**Selecting a crystal from point defects in crystals that contain sulfur by its change in volume per atom**

This section asks which of 9 point defects in crystals that contain sulfur reaches a change in volume per atom of -1.8 %, to within 0.2 %. Candidates are calculated one by one with PBE+D3(BJ) in Quantum ESPRESSO 7.5.

Earlier calculations provide the distance to the site's neighbours of the candidates. The following table summarises them.

| candidate | crystal structure | defect | mean distance to neighbours (Å) |
|---|---|---|---|
| Sn2Se3S | P2/m | Br-doped, cell of 24 atoms | 2.912 |
| Sn2SeS3 | P3m1 | Sb-doped, cell of 24 atoms | 2.945 |
| Hg4TeSe2S | Amm2 | 25% Cu | 2.454 |
| BiSb3Te5S | R3m | As-doped, cell of 40 atoms | 2.781 |
| BiSCl | Pnma | 25% P | 2.685 |
| Sb2AsS2 | C2/m | Te-doped, cell of 30 atoms | 2.830 |
| Cd6TeS5 | P3m1 | 16.7% Li | 2.459 |
| In8Te3Se3S2 | P3m1 | 12.5% Si | 2.521 |
| Ga4TeSe2S | P3m1 | 12.5% P | 2.336 |

Earlier results for point defects in crystals that contain sulfur show that those with a larger distance to the site's neighbours mostly have a larger change in volume per atom. This guides the choice of candidates.

Sb-doped Sn2SeS3 is calculated first. The result is 0.7 %. Since the result is too high, As-doped BiSb3Te5S is chosen next for its smaller distance to the site's neighbours of 2.781 Å. It yields -1.4 %. Line through the last two results: distance to the site's neighbours ≈ 2.750 Å. Nearest candidate left is BiSCl with 25% P at 2.685 Å. It gives -0.4 %. The result for BiSCl with 25% P runs against the expected trend. Thus the distance to the site's neighbours is not the only factor. Since the result is too high, In8Te3Se3S2 with 12.5% Si is chosen next for its smaller distance to the site's neighbours of 2.521 Å. It yields -1.9 %. The result meets the target of -1.8 % within the tolerance. This crystal is the one sought, and the search ends after four runs.